Here the question is which of 11 point defects in crystals that contain bismuth reaches a defect formation energy of 1.1 eV, within 0.1 eV. The candidates are calculated with PET-MAD-S 1.6+D3(BJ) in UPET 0.3.1, one at a time. The table below lists the maximum shift of a host atom of each candidate, taken from earlier calculations.

| candidate | crystal structure | defect | max. shift of a host atom (Å) |
|---|---|---|---|
| BiSbTe2S | R3m | Te interstitial, cell of 36 atoms | 3.1 |
| BiSb3Te6 | Cm | Te vacancy (site 4 of 6), cell of 29 atoms | 0.5 |
| Bi3SbTe5Se | Cm | Se-on-Te antisite (site 2 of 5), cell of 30 atoms | 0.1 |
| Bi4Se3 | R-3m | Se vacancy (3-fold site), +0.8% biaxial strain in the (0001) plane, cell of 27 atoms | 0.2 |
| Bi2Sb2Te5S | Cm | Sb vacancy (site 1 of 2), cell of 29 atoms | 0.2 |
| BiSbTe3 | Cm | Bi vacancy (site 1 of 3), cell of 29 atoms | 0.7 |
| Bi3Sb3Te8Se | Cm | Sb-on-Bi antisite (site 2 of 3), cell of 30 atoms | 0.1 |
| BiSbSe3 | R3m | Bi-on-Sb antisite, −0.5% biaxial strain in the (0001) plane, cell of 35 atoms | 0.1 |
| Bi2Sb2Te3Se3 | – | Se-on-Sb antisite (3-fold site), sheet, cell of 20 atoms | 1.0 |
| Bi3SbTe6 | R3m | Te interstitial, cell of 31 atoms | 1.1 |
| SrBiS2F | – | F vacancy, sheet, cell of 19 atoms | 0.3 |

Among point defects in crystals that contain bismuth, earlier results show a general pattern: where the maximum shift of a host atom is larger, the defect formation energy is mostly higher as well. This helps guide the search.

1. We begin with the Se-on-Te antisite in Bi3SbTe5Se. Its defect formation energy comes out as -0.3 eV.
2. Below the target: a larger maximum shift of a host atom is needed, and the Se-on-Sb antisite in Bi2Sb2Te3Se3, at 1.0 Å, gives 1.1 eV.

This matches the target within the tolerance, so this crystal is the one we were looking for.